Which crystal should we pick? The candidates are 8 crystals with the zinc-blende structure. The goal is a lattice parameter a of 5.1946 Å, within 0.0900 Å. We compute the lattice parameter a of each candidate separately, with PBE in VASP 6.6.1.

We already know the mean atomic mass for every candidate. Here it is:

| candidate | mean atomic mass (u) |
|---|---|
| CsAs | 104 |
| BaC | 75 |
| LuSc | 110 |
| NiSi | 43 |
| SiO | 22 |
| CuP | 47 |
| EuS | 92 |
| BeH | 5 |

In earlier results for crystals with the zinc-blende structure, mean atomic mass and lattice parameter a mostly rise together. So we pick candidates by their mean atomic mass.

We start with EuS. The result is 6.4911 Å. Since the value exceeds the target, the next candidate should have a lower mean atomic mass. This is CuP, at 47 u, which yields 5.2066 Å. This crystal meets the target, 5.1946 Å, and we stop after two runs.